The ionisation energy of GeSn (zinc blende) as a function of thickness of a hydrogen-capped film with (110) faces

The aim is to find the thickness of a hydrogen-capped film with (110) faces that brings the ionisation energy of GeSn (zinc blende) to 4.40 eV, to within 0.02 eV. Calculations use PBE+SOC in GPAW. Before these calculations, the crystal structures were relaxed with PBEsol. The available settings are 4.3, 6.5, 8.6 and 10.8 Å, and runs are limited to these.

We start at 8.6 Å and obtain 4.46 eV.

That is too high, and one run does not show which way to go, so a second run follows at 6.5 Å. It gives 4.59 eV.

The last step did not help, so the other side is tried at 10.8 Å, giving 4.39 eV.

That is close enough to the target of 4.40 eV, and the search stops here.